Which of 10 crystals of space group Pm that contain oxygen has a density of 5.53 g/cm³, within 0.09 g/cm³? The density is calculated with PET-OMat-S in UPET 0.3.1, one candidate at a time. To guide the search, we use the mean atomic mass of each candidate, which is already available:

```
candidate	mean atomic mass (u)
ZnSnO2	54.02
Ti2NbWO8	41.71
Mg3Zn5O8	32.99
Ta2NbBiO10	58.84
Mg2Sc2AlGaO8	25.94
MgCdCu2O4	40.98
NbVIr2O8	54.69
SrEuO2	67.89
La2LuAlO6	57.58
TaNbO5	50.55
```

Among crystals of space group Pm that contain oxygen, a higher mean atomic mass mostly goes with a higher density, according to earlier results. This helps us choose the next candidate. We start with La2LuAlO6. The calculation gives 5.70 g/cm³. Since the value is too high, we look for a lower mean atomic mass. ZnSnO2, at 54.02 u, gives 5.55 g/cm³. The result fits the target of 5.53 g/cm³, so this is the crystal we wanted. In all, the search took two runs.